Finding the right biaxial strain in the (001) plane for a chosen in-plane stress in Sr2NbRuO6 (I4/m)

At which biaxial strain in the (001) plane does the in-plane stress of Sr2NbRuO6 (I4/m) reach -3.447 GPa, within 0.300 GPa? Calculations with MACE-MPA-0 in MACE can answer this. Runs were possible at a fixed set of settings only. These were -1.5, -0.75, +0.75 and +1.5 %.

A first calculation at +0.75 % gives 1.619 GPa.
The current value is too high. Here the physics helps, since more stretching needs more tensile stress. The next setting is therefore -0.75 %. It gives -1.602 GPa.
Fitting a straight line to the last two runs gives about -1.61 %. So the next run is at -1.5 %. It gives -3.366 GPa.
The target is reached, and the search ends after three runs.